Calculations with PBE in VASP were made one candidate at a time to find which of 11 hydrogen interstitials in crystals that contain selenium had a defect formation energy of 1.1 eV, with a tolerance of 0.1 eV. The table below lists the maximum shift of a host atom of the candidates, taken from earlier calculations.

| candidate | crystal structure | defect | max. shift of a host atom (Å) |
|---|---|---|---|
| ZnCdSeS | P3m1 | H interstitial, cell of 37 atoms | 1.4 |
| InCuSe2 | P3m1 | H interstitial, cell of 37 atoms | 0.3 |
| MgZnSe2 | R-3m | H interstitial, cell of 29 atoms | 0.4 |
| Sn2SeS3 | Ima2 | H interstitial, cell of 25 atoms | 0.2 |
| Zn2Cd4SeS5 | Cm | H interstitial, cell of 25 atoms | 0.5 |
| MgCdSeS | R3m | H interstitial, cell of 29 atoms | 0.5 |
| CdSe | rock salt | H interstitial, cell of 33 atoms | 0.2 |
| MgZnSeS | P3m1 | H interstitial, cell of 37 atoms | 0.6 |
| MgCd5Se3S3 | P3m1 | H interstitial, cell of 37 atoms | 0.6 |
| Cd2HgSeS2 | P3m1 | H interstitial, cell of 25 atoms | 0.7 |
| PdTeSe | P3m1 | H interstitial, cell of 28 atoms | 0.4 |

Among hydrogen interstitials in crystals that contain selenium, a larger maximum shift of a host atom had mostly gone with a higher defect formation energy in earlier results. The choice of candidates followed this trend.

Starting with the H interstitial in MgCd5Se3S3, the calculation gave 1.6 eV.

The value lay above the target. The next candidate therefore had a smaller maximum shift of a host atom: the H interstitial in InCuSe2, with 0.3 Å, which gave 0.6 eV.

As the value was below the target, the H interstitial in Zn2Cd4SeS5 was calculated next, having a larger maximum shift of a host atom, 0.5 Å. It gave 1.8 eV.

This was too high, so a crystal with a smaller maximum shift of a host atom was taken next: the H interstitial in MgZnSe2, whose maximum shift of a host atom was 0.4 Å. It gave 1.1 eV.

It was thus the crystal that had been looked for, with a result matching the target of 1.1 eV.